Using PBE in the unnamed plane-wave code, we search for the share of P replaced by As that brings the volume per atom of SnP (rock salt) to 23.2 Å³, accepting any result within 0.1 Å³. The setup allows runs at 0, 25, 50, 75 and 100 % only, and nothing in between.

A first run at 100 % yields 24.5 Å³. The first run already used the setting at the end of the range, and its value came out too high. Only settings on one side remain, so the next run used 75 %, which gave 23.9 Å³. From a linear estimate through the last two points, the target lies near 46 %. We ran the closest available setting, 50 %, and obtained 23.2 Å³. The value is within the tolerance, and we stopped the search at this point, after three runs in total.

The runs described so far are summarised below, in the order in which we made them.

| share replaced (%) | volume per atom (Å³) |
|---|---|
| 100 | 24.5 |
| 75 | 23.9 |
| 50 | 23.2 |